**Finding a crystal of chosen band gap among crystals that contain caesium**

Calculations with r2SCAN in VASP are run on one candidate at a time to find which of 15 crystals that contain caesium has a band gap of 4.588 eV, within 0.200 eV.

Known values of mean atomic mass for all candidates are as follows.

\begin{tabular}{lr}
\hline
candidate & mean atomic mass (u) \\
\hline
Cs2PdBr3Cl (Amm2) & 92.49 \\
Cs2RbBiCl6 (Fm-3m) & 77.30 \\
Cs4Au7Sn2 (R-3m) & 165.22 \\
CsPt2Te3 (R-3m) & 150.98 \\
Cs2CuPbBr6 (Fm-3m) & 101.60 \\
Cs2K3NaTeO2 (P-4m2) & 62.86 \\
CsK (CsCl type) & 86.00 \\
CsK3F4 (Pm-3m) & 40.77 \\
CsSnF3 (R3c) & 61.72 \\
Cs4Au6S5 (P31m) & 124.92 \\
Cs2Tl2Br3Cl3 (Fmm2) & 102.06 \\
Cs2Al2As2O7 (Imm2) & 44.74 \\
CsK2NaCl4 (Amm2) & 46.99 \\
CsRb2KZr2F12 (P3m1) & 41.85 \\
CsFeS2 (Immm) & 63.22 \\
\hline
\end{tabular}

In crystals that contain caesium, as earlier results show, a smaller band gap mostly accompanies a higher mean atomic mass. The search uses this as a guide.

First comes CsPt2Te3. Its band gap is 0.836 eV.

As the value is below the target, CsK is chosen next for its lower mean atomic mass of 86.00 u. It yields 0.000 eV.

Against the rule of thumb, CsK lands further from the target. The mean atomic mass alone does not decide the outcome, and the search goes on. As the value is below the target, CsK3F4 is chosen next for its lower mean atomic mass of 40.77 u. It yields 5.745 eV.

A straight line through the last two results puts the target at a mean atomic mass of about 49.88 u. Of those left, CsK2NaCl4 comes nearest (46.99 u) and gives 4.486 eV.

This crystal is the one sought, and the search ends.